The target is a basal-plane lattice thermal conductivity at 300 K of 1.63 W/(m K), within 0.06 W/(m K), among 11 crystals that contain mercury. Calculations with PBEsol in VASP 6.6.1 were done for one candidate at a time. The transverse speed of sound of each candidate is already known from earlier calculations and is listed in the table below.

| candidate | transverse speed of sound (km/s) |
|---|---|
| CaHgF4 (P4/mmm) | 2.08 |
| CaHgF4 (P4/nmm) | 2.06 |
| ZnHgS2 (P6_3mc) | 1.90 |
| Mg2Cd2HgTe5 (R3m) | 1.54 |
| MgHg2S3 (I-4m2) | 1.66 |
| Al2HgS4 (I-4) | 2.34 |
| Mg3HgS4 (P-4m2) | 2.20 |
| InAgHg2Te4 (I-42m) | 1.43 |
| K2HgO2 (I4/mmm) | 1.80 |
| Hg3TeS2 (I-4m2) | 1.31 |
| Zn2HgTe3 (I-4m2) | 1.74 |

In earlier results for crystals that contain mercury, the transverse speed of sound and the basal-plane lattice thermal conductivity at 300 K mostly rise together, with a higher transverse speed of sound going with a higher basal-plane lattice thermal conductivity at 300 K, and this guided the choice.

For the first candidate, Hg3TeS2, the basal-plane lattice thermal conductivity at 300 K is 0.65 W/(m K). The value is below the target, so the next candidate has a higher transverse speed of sound. This is MgHg2S3 (1.66 km/s), which gives 1.95 W/(m K). Based on a straight line through the last two results, the transverse speed of sound needed is about 1.57 km/s. The closest remaining candidate is Mg2Cd2HgTe5 (1.54 km/s), giving 2.74 W/(m K). The result for Mg2Cd2HgTe5 moved away from the target, against the rule of thumb, so the transverse speed of sound is clearly not all that matters. The search continues below. Since the result is too high, I moved to InAgHg2Te4, whose transverse speed of sound is lower at 1.43 km/s, and this gives 1.64 W/(m K). This is close enough to 1.63 W/(m K) to meet the tolerance, so this crystal is the one that was wanted.